The question is at which strain along [1-100] under uniaxial stress the volume per atom of BaSrMn2O6 (P-6m2) reaches 13.64 Å³, within 0.02 Å³. Calculations with MACE-MPA-0 in MACE answer it. The calculations cover only the settings -2.4, -1.2, 0, +1.2 and +2.4 %.

The search starts at 0 %. This gives 13.81 Å³.

So far the value is too high. It is known that stretching a crystal usually gives it more volume. The search therefore moves to −2.4 %, which gives 13.64 Å³.

The result is close enough to the target. The search took two runs.